## Search among crystals of space group P-6m2 for a given minimum direct gap

Target for this search: a minimum direct gap of 1.385 eV, within 0.060 eV, among 12 crystals of space group P-6m2. The candidates are calculated one by one with PBEsol+D3(BJ) in GPAW 26.7.0. Structural relaxation was carried out separately, with PBE+D3(BJ), before the present calculations.

The mean atomic mass of each candidate, known beforehand, is given in the table below.

| candidate | mean atomic mass (u) |
|---|---|
| GeSiC2 | 31.18 |
| GaInSeS | 73.89 |
| AlBAsN | 31.68 |
| InBAsN | 53.64 |
| GaAlN2 | 31.18 |
| GaSe | 74.35 |
| In2SeS | 85.17 |
| AlB5N6 | 13.76 |
| B2PN | 16.65 |
| InSe | 96.90 |
| GaBAsN | 42.37 |
| AlGa5N6 | 38.30 |

For crystals of space group P-6m2, previous results indicate that the minimum direct gap is mostly smaller when the mean atomic mass is higher. This is used to order the candidates.

1. The search began with InBAsN. Its minimum direct gap came out as 0.717 eV.
2. The result falls short of the target. The next candidate is therefore GeSiC2, whose mean atomic mass is lower at 31.18 u. Its result was 1.411 eV.

The result matches the target of 1.385 eV, so this is the crystal that was looked for. The search took two runs.